This search determines the pressure that brings the lattice parameter a of Bi2TeO6 (Cmce) to 5.35 Å, within 0.01 Å. Calculations use r2SCAN and are performed in VASP. Runs are available only at the following settings: 0, 3, 6 and 9 GPa.

The initial calculation at 6 GPa yields 5.32 Å.

The current result is too low. It is known that pressure usually shortens the lattice parameters. Accordingly, 0 GPa is chosen next. Result: 5.38 Å.

From a linear estimate the target lies at about 3.0 GPa. At 3 GPa, the nearest available setting, the value is 5.35 Å.

The tolerance is met. No further runs are made.